Adjusting share of In replaced by Al to reach a target band gap in In2CuAuTe4 (I-4)

Target: a band gap of 1.707 eV for In2CuAuTe4 (I-4), within 0.060 eV. Setting varied: share of In replaced by Al. Method: HSE06 in VASP 6.6.1. Structural relaxation was done separately, with r2SCAN, ahead of the calculations reported here. For this question, the choice is limited to 0, 25, 50, 75 and 100 %, since those are the only settings at which runs are possible.

At 25 %, the result is 0.791 eV.

That is too low, and a single run does not tell us which way to move. A second run at 75 % gives 1.376 eV.

The direction was right, but the step was too short. The next run, further on at 100 %, gives 1.735 eV.

That result is close enough to the target, and the search ends.

By interpolation between the runs, the value would hit 1.707 eV exactly at roughly 98.1 %.